### Determination of the strain along [0001] under uniaxial stress required for a target minimum direct gap in GaN (wurtzite)

The aim was to identify the strain along [0001] under uniaxial stress at which GaN (wurtzite) has a minimum direct gap of 1.829 eV, within 0.010 eV. To this end, PBEsol calculations were carried out with VASP. Only the settings -1.6, -0.8, 0, +0.8 and +1.6 % could be sampled in the calculations.

At 0 %, a value of 1.901 eV was obtained.

A second run at +0.8 % was made to determine the direction, since the first value was too high. It yielded 1.832 eV.

This result agrees with the target within the tolerance, so that no further runs were required.